**Matching of a target minimum direct gap within a set of crystals of space group I-42m that contain oxygen**

Calculations with r2SCAN in VASP 6.6.1 are used to find, among 10 crystals of space group I-42m that contain oxygen, a crystal whose minimum direct gap equals 2.304 eV to within 0.100 eV. Only one candidate is calculated at a time.

For each candidate, the formation energy has been obtained in earlier calculations. These values are collected in the table below.

| candidate | formation energy (eV/atom) |
|---|---|
| SrTi2PbO6 | -3.03 |
| BaSrHf2O6 | -3.74 |
| NaLaHf2O6 | -3.61 |
| MgZn3O4 | -1.97 |
| K2CaSiO4 | -2.55 |
| ScTi2AuO6 | -2.69 |
| Zr2InAgO6 | -2.55 |
| Be3HgO4 | -2.06 |
| MgBe3O4 | -2.89 |
| CaZn3O4 | -1.98 |

For crystals of space group I-42m that contain oxygen, a higher formation energy has been found in earlier results to go mostly with a smaller minimum direct gap, and the selection was guided accordingly.

The first candidate is MgZn3O4, for which a minimum direct gap of 1.838 eV is obtained.

Since the value is too low, the search moves to a lower formation energy. For Be3HgO4, with -2.06 eV/atom, 2.264 eV is obtained.

This is within the tolerance of the target, 2.304 eV, and this crystal is therefore identified as the one sought. The search ended after two runs.